**Looking for the right extinction coefficient at 589 nm among crystals of four elements**

Among 11 crystals of four elements, we calculate the extinction coefficient at 589 nm of one candidate at a time with r2SCAN in VASP, looking for one within 0.100 of 1.861.

Earlier calculations already give the band gap of each candidate, as listed below.

| candidate | structure | band gap (eV) |
|---|---|---|
| Co2CuPdO4 | P2/m | 0.00 |
| Sc2In2N3F3 | C2 | 2.14 |
| Lu2YAlN | P4/mmm | 0.00 |
| Ti2SnPbO6 | I4mm | 1.39 |
| Ba2ZrHfO6 | P4/mmm | 3.83 |
| CaMg2AsN | P4/mmm | 0.40 |
| Sc2CuAgS4 | P222_1 | 1.43 |
| Zr2HfTiN2 | Amm2 | 0.00 |
| Ba2NbSnO6 | Fm-3m | 0.00 |
| Sc2In2As3F3 | C2 | 0.52 |
| Ba2TaBiO6 | C2/m | 2.83 |

Earlier results for crystals of four elements offer a useful guide: those with a larger band gap mostly have a lower extinction coefficient at 589 nm.

We start with Ba2TaBiO6, which comes out at 0.000. The value lies below the target. A crystal with a smaller band gap should help, so CaMg2AsN (0.40 eV) is next, giving 0.599. That falls short of the target, which points to a smaller band gap. The choice is Co2CuPdO4, with a band gap of 0.00 eV, and it comes out at 1.848. That matches the target of 1.861, so this crystal is the one the search was after.